A target maximum zone-centre phonon frequency without LO shift among crystals that contain cadmium

The question now is which of 12 crystals that contain cadmium has a maximum zone-centre phonon frequency without LO shift of 787.57 cm⁻¹, to within 30.00 cm⁻¹. I calculate the maximum zone-centre phonon frequency without LO shift with MACE-MPA-0 in MACE, one candidate at a time.

For each candidate the mean nearest-neighbour distance is already available from earlier calculations. I list them here.

```
candidate	mean nearest-neighbour distance (Å)
Cd2BiAsTe6 (P31m)	2.876
CdPbSe2 (P3m1)	2.768
Sc4ZnCdO8 (F-43m)	2.097
Al4CdCuO8 (F-43m)	1.957
ZnCdTe2 (P3m1)	2.743
BaCaCd2O4 (P4/mmm)	2.336
HfCdSi2O7 (C2)	1.733
MgZnCd2Se4 (P222_1)	2.573
Cd4SnTeS4 (R3m)	2.797
ZnAl4CdO8 (F-43m)	1.953
HoGa3Cd2Co (P-4m2)	2.712
Cd4Te2SeS (R3m)	2.714
```

Earlier results for crystals that contain cadmium show that those with a larger mean nearest-neighbour distance mostly have a lower maximum zone-centre phonon frequency without LO shift. I use this to guide my choice.

To begin, I calculate BaCaCd2O4 and obtain a maximum zone-centre phonon frequency without LO shift of 509.81 cm⁻¹. Too low, then. I move to Al4CdCuO8, whose mean nearest-neighbour distance is smaller at 1.957 Å, and get 767.21 cm⁻¹. This is close enough to the target of 787.57 cm⁻¹, so I stop here with this crystal after two runs.